### Adjusting biaxial strain in the (001) plane to reach a chosen minimum direct gap in NbCu3Se4 (P-43m)

For NbCu3Se4 (P-43m), I searched for the biaxial strain in the (001) plane that brings the minimum direct gap to 1.478 eV ± 0.010 eV. All runs used PBEsol in GPAW 26.7.0. I can only run calculations at the following settings: -4.5, -3, -1.5 and 0 %.

Starting point: -3 %, result 1.590 eV. The value is above the target. To find the direction, I tried -1.5 %, which gave 1.689 eV. The linear estimate from the two latest runs is -4.7 %. Taking the nearest setting, -4.5 %, I obtained 1.477 eV. The result lies within the tolerance of the target, so no further runs are needed.